Question: which of 11 crystals of space group P4/mmm that contain palladium reaches a maximum zone-centre phonon frequency without LO shift of 170.5 cm⁻¹, to within 7.0 cm⁻¹? Candidates are run one after another with PBEsol in the unnamed plane-wave code. Earlier calculations have already provided the bulk modulus for all candidates. They are:

\begin{tabular}{lr}
\hline
candidate & bulk modulus (GPa) \\
\hline
Mn2NiPd & 165.2 \\
AuPdSn4 & 85.7 \\
InAuPd2 & 167.1 \\
NiPd & 210.2 \\
In4AuPd & 82.0 \\
ZnNiPd2 & 184.6 \\
NiPd2Sn & 180.7 \\
Zn2CuPd & 149.8 \\
NiPdSn4 & 93.3 \\
PdIrSi2 & 214.0 \\
PdMoSi2 & 198.8 \\
\hline
\end{tabular}

Earlier results for crystals of space group P4/mmm that contain palladium show that those with a higher bulk modulus mostly have a higher maximum zone-centre phonon frequency without LO shift. This helps decide which candidate to try next.

A first calculation for NiPd2Sn gives a maximum zone-centre phonon frequency without LO shift of 223.6 cm⁻¹. Since that is too high, we pick Zn2CuPd, whose bulk modulus is lower at 149.8 GPa. Its result is 204.3 cm⁻¹. A straight line through the last two results puts the target at a bulk modulus of about 95.7 GPa. Of the crystals left, NiPdSn4 comes nearest (93.3 GPa) and gives 174.9 cm⁻¹. This crystal is the one we were after, and the search ends.